Finding the biaxial strain in the (100) plane that gives K3Cd2Cl7 (I4/mmm) a chosen volume per atom

The goal is to find the biaxial strain in the (100) plane that gives K3Cd2Cl7 (I4/mmm) a volume per atom of 29.54 Å³, within 0.05 Å³. Calculations with PBE in VASP 6.6.1 are used for this. The set of possible settings is -2.25, -1.5, -0.75 and 0 %, and no others can be run.

The first calculation is at 0 %. The result is 30.17 Å³.

So far the result is too high. Since stretching a crystal usually gives it more volume, the next setting should be -0.75 %. The run with -0.75 % gives 29.86 Å³.

Following a straight line through the last two points, the target lies near -1.52 %. The next run is therefore at -1.5 %. It gives 29.55 Å³.

This result is within the tolerance of the target. The search ends here.